# Dependence of the density of Al3NiRu (I4mm) on biaxial strain in the (110) plane

For Al3NiRu (I4mm), the biaxial strain in the (110) plane that gives a density of 5.81 g/cm³ within 0.02 g/cm³ is determined with PBE, using VASP 6.6.1. No settings other than -2, -1, 0, +1 and +2 % can be used for runs.

The search is started at 0 %, where 5.98 g/cm³ is obtained.

Because stretching a crystal usually lowers its density, and the value so far is too high, the search was moved to +2 %. A value of 5.82 g/cm³ was found. The result is close enough to 5.81 g/cm³, so the search is ended. In total, two runs were made.